**Screening crystals that contain lutetium by volume per atom**

The task is to find which of 14 crystals that contain lutetium has a volume per atom of 12.04 Å³, within 0.70 Å³. The volume per atom is calculated with r2SCAN in VASP, one candidate at a time. The mean atomic mass is already known for all candidates. It is listed in the following table.

| candidate | structure | mean atomic mass (u) |
|---|---|---|
| LuScSi2O7 | C2/m | 35.28 |
| LuYO3 | P3m1 | 62.37 |
| Lu2BiN | P4/nmm | 143.23 |
| LuAu2 | I4/mmm | 189.64 |
| LuAlO3 | R32 | 49.99 |
| LaLuRh6B4 | P6/mmm | 81.22 |
| CsLuSeS | P2/m | 104.73 |
| LaLuIn2O6 | I-42m | 63.95 |
| Rb2LuTlCl6 | P4/mmm | 76.30 |
| LuYIn6 | P4/mmm | 119.10 |
| Lu2YCd3 | P-3m1 | 129.35 |
| LuTaPb2O6 | P4/mmm | 86.63 |
| LuSc2BiO6 | P4/mmm | 56.99 |
| LaLuAl2O6 | P4/mmm | 46.38 |

For crystals that contain lutetium, previous results indicate that the mean atomic mass and the volume per atom tend to rise together, those with a higher mean atomic mass mostly having a larger volume per atom. We use this to pick candidates.

The first candidate is LaLuRh6B4, whose volume per atom comes out as 13.31 Å³.

Too high. Following the rule of thumb, we choose Rb2LuTlCl6, whose mean atomic mass of 76.30 u is lower, and find 35.62 Å³.

With Rb2LuTlCl6 the value moved the wrong way. The mean atomic mass guides the search, but it does not decide everything, and we carry on. Since the value is too high, the next candidate is LuScSi2O7, with a lower mean atomic mass of 35.28 u. Its result is 12.05 Å³.

Since the result is within the tolerance, the search has found its crystal.